The question here is at which isotropic strain the pressure of KCl (rock salt) reaches -1.12 GPa, to within 0.07 GPa. We answer it with PBEsol calculations in the unnamed plane-wave code. Only the settings -3, -2.5, -2, -1.5, -1, -0.5, +0.5, +1.5, +2, +2.5 and +3 % are available for runs.

A first calculation at -2.5 % yields 1.70 GPa. So far the result is too high, and we know that compressing the lattice raises the pressure. That points to -0.5 % as the next setting. It gives 0.30 GPa. A straight line through the last two runs reaches the target at about +1.53 %. The nearest available setting is +1.5 %, which gives -0.73 GPa. Since the last step fell short of the target while moving the right way, we continue to +2 %. The result is -0.94 GPa. The linear estimate based on the last two results is about +2.43 %, so the next run is at +2.5 %, the nearest available setting. It gives -1.13 GPa. The result lies within the tolerance, which ends the search after five runs.